### Data for single layers that contain bromine: locating a given band gap

Among 11 single layers that contain bromine, one with a band gap of 2.0 eV is wanted, to within 0.1 eV. The band gap is obtained for each candidate in turn with PBE, using VASP 6.6.1.

The table below gives the mean nearest-neighbour distance of each candidate, taken from earlier calculations.

| candidate | mean nearest-neighbour distance (Å) |
|---|---|
| KBr | 3.29 |
| Cd2FeCoBr8 | 2.65 |
| GeBrN | 2.18 |
| InBiBr6 | 2.75 |
| YCBr | 2.18 |
| LaGdBr6 | 2.86 |
| PbBr2 | 3.08 |
| Cu2ReBr6 | 2.39 |
| ZrTiBi2Br2 | 2.79 |
| WMo3P4Br4 | 2.50 |
| CdSnBr6 | 2.68 |

Among single layers that contain bromine, a larger mean nearest-neighbour distance has mostly gone with a larger band gap in earlier results, and the choice of candidates is guided by this.

The first candidate is YCBr, with a band gap of 0.0 eV.

This is too low, so the next candidate has a larger mean nearest-neighbour distance: CdSnBr6, with 2.68 Å. It gives 2.0 eV.

The crystal sought has therefore been found, after two runs.